## Adjusting the biaxial strain in the (0001) plane to reach a set band gap in Sc2Te2Se (R-3m)

The biaxial strain in the (0001) plane at which the band gap of Sc2Te2Se (R-3m) attains 0.58 eV, within 0.01 eV, was located by means of sX-LDA calculations in VASP 6.6.1. The geometries were taken from earlier relaxations performed with r2SCAN+rVV10. Runs are available at 0, +0.8, +1.6 and +2.4 % and at no other settings.

The search started at +0.8 %, where the value obtained was 0.69 eV.

The value is too high, and one point alone does not indicate the direction of the trend. A second run at +1.6 % gave 0.75 eV.

From a linear estimate through the last two runs, the target should be reached at roughly −0.67 %. At 0 %, the closest accessible setting, the value was 0.58 eV.

The result is within the tolerance, and no further runs were needed. In total the search took three runs.

A complete record of these runs, given in the order in which they were performed, appears in the table below.

| strain (%) | band gap (eV) |
|---|---|
| 0.8 | 0.69 |
| 1.6 | 0.75 |
| 0 | 0.58 |